Among 13 crystals of space group Cm, one with a minimum direct gap of 2.12 eV is sought. The tolerance is 0.10 eV. Calculations use SCAN in VASP and cover one candidate per run. The geometries come from a prior relaxation with PBE.

The mean atomic mass is available for all candidates. The table shows it.

```
candidate   mean atomic mass (u)
Al2GaInN4                   36.8
Al3BN4                      18.5
Na5Sb5P6H2                  50.6
Al2GaBP4                    32.3
Al3InO6                     29.2
Mg2Hg3Te4S                 119.3
Ga3InO6                     42.0
Li2TaNbO6                   38.4
BaSrTi2O6                   41.7
YAlIn2N4                    50.2
Al4AsP3                     34.5
Si4SN4O                     21.6
Ti4SN4O                     29.6
```

For crystals of space group Cm, earlier results link the mean atomic mass to the minimum direct gap. A higher mean atomic mass mostly means a smaller minimum direct gap. Candidates are chosen accordingly.

Si4SN4O is calculated first. It gives 5.40 eV.

The last result is too high. A crystal with a higher mean atomic mass is next. This is YAlIn2N4, with a mean atomic mass of 50.2 u. It gives 1.14 eV.

The last two results define a straight line. It reaches the target near a mean atomic mass of 43.6 u. Ga3InO6 is the nearest candidate left, at 42.0 u. It gives 2.18 eV.

The tolerance is met. This crystal is the result of the search.